## Finding the biaxial strain in the (001) plane that gives NbCoRhRu (Pmmm) the right density of states near the Fermi level

This search looks for the biaxial strain in the (001) plane that brings the density of states near the Fermi level of NbCoRhRu (Pmmm) to 1.030 states/eV per atom, to within 0.006 states/eV per atom, using PBEsol in VASP. Runs are available at 0, +1.5, +3 and +4.5 % and at no other settings.

The search begins at +1.5 %, where the result is 0.922 states/eV per atom. Too low, then. With just one result there is no telling which way to turn, so the search tries +3 % next and obtains 0.970 states/eV per atom. A straight line through the last two runs reaches the target at about +4.9 %. The nearest available setting is +4.5 %, which gives 1.027 states/eV per atom. At +4.5 %, with 1.027 states/eV per atom, the target is reached after three runs.